**Screening crystals of three elements for a target effective electron mass**

Which of 10 crystals of three elements has an effective electron mass of 0.501 mₑ, within 0.010 mₑ? Calculations with PBEsol+D3(BJ) in GPAW are run for one candidate at a time. Before these calculations, all structures had been relaxed with PBE+D3(BJ). Earlier calculations give the minimum direct gap of each candidate. The values are listed below.

| candidate | structure | minimum direct gap (eV) |
|---|---|---|
| Sn4Se3S5 | P3m1 | 0.87 |
| Sn4SeS7 | P3m1 | 1.04 |
| Rb5PBr2 | P4/mmm | 0.60 |
| B4PN3 | Imm2 | 1.10 |
| Au2IBr | I4_1md | 2.23 |
| MgGeBr6 | R3 | 1.37 |
| ZnCd2Cl6 | C2/m | 3.62 |
| Ga3InS4 | P3m1 | 1.14 |
| MgZnBr4 | C2/m | 3.35 |
| Cd2I3Cl | R-3m | 1.82 |

Earlier work on crystals of three elements links the minimum direct gap to the effective electron mass. Where the minimum direct gap is larger, the effective electron mass is mostly larger as well. This guides the selection. For the first candidate, Sn4Se3S5, the effective electron mass is 0.308 mₑ. Too low a value calls for a larger minimum direct gap. The candidate Au2IBr, with 2.23 eV, is calculated next and gives 0.501 mₑ. With this result the sought crystal is found. The search is complete.